Searching crystals of space group P-43m that contain phosphorus for a wanted volume per atom

Suppose we need a volume per atom of 22.1 Å³, within 0.3 Å³, and have 8 crystals of space group P-43m that contain phosphorus to choose from. Using PBEsol+D3 in SIESTA 5.4.2, we calculate the volume per atom of one candidate after another.

We already have the mean atomic mass for all of them, as listed below.

```
candidate	mean atomic mass (u)
Al4As3P	45.46
Ga4As3P	66.83
Al3BP4	26.96
In4AsP3	78.39
In4As3P	89.38
Al4AsP3	34.47
Ga4AsP3	55.84
AlB3P4	22.91
```

Earlier results for crystals of space group P-43m that contain phosphorus show that those with a higher mean atomic mass mostly have a larger volume per atom. We use this to guide the choice.

First comes AlB3P4: 13.8 Å³. Since the value is too low, the next candidate has a higher mean atomic mass: Ga4As3P with 66.83 u, giving 22.0 Å³. That is close enough to the target of 22.1 Å³, so this crystal is the answer.